This section looks at the mean nearest-neighbour distance of InTe (single layer). We look for the biaxial strain in its plane where it equals 2.8586 Å, within 0.0010 Å. All runs use PBE in Quantum ESPRESSO 7.5. The runs are limited to -1, 0, +1 and +2 %.

The first result, at 0 %, is 2.8514 Å. The result was too low, so the setting had to change. From physics, stretching a crystal usually moves its atoms apart. This points to +1 %, which gave 2.8588 Å. So the target of 2.8586 Å is met within the tolerance. It took two runs.